Searching crystals that contain zinc for a target mean nearest-neighbour distance

We search 15 crystals that contain zinc for a mean nearest-neighbour distance of 2.10 Å, allowing 0.03 Å. One candidate at a time is calculated with PBEsol in Quantum ESPRESSO.

The mean atomic mass of each candidate is already known and is listed below.

```
candidate           mean atomic mass (u)
ZnCdSi2O6 (R3)                        33
Zn2BeSeS2 (P3m1)                      47
ZnCd2Se3 (I-4m2)                      88
ZnGaAsS (R3m)                         61
ZnGeO3 (R-3)                          37
ZnCd4HgTe6 (Pm)                      123
La2TiZnO6 (Fm-3m)                     49
ZnCd2Te3 (I-4m2)                     112
Zn4TeSe2S (P-42m)                     72
La2Zn6Ge2Sn (Amm2)                    85
ZnBe2Cl6 (C222)                       33
Zn4Ni3Ag (Cmmm)                       68
Zn5Cd2S7 (R3m)                        55
ZnCd3Te4 (Pm)                        114
Mg3ZnCd2Te6 (Cm)                      94
```

For crystals that contain zinc, earlier results link mean atomic mass and mean nearest-neighbour distance: where the mean atomic mass is higher, the mean nearest-neighbour distance is mostly larger. This trend guides the choice. The first candidate is Zn4TeSe2S, with a mean nearest-neighbour distance of 2.41 Å. This is too high, so the next candidate has a lower mean atomic mass: ZnGeO3, at 37 u. It gives 1.90 Å. Linear estimate for the mean atomic mass: about 51 u. The nearest remaining candidate, La2TiZnO6 at 49 u, gives 2.09 Å. This is the crystal sought. It was found after three runs.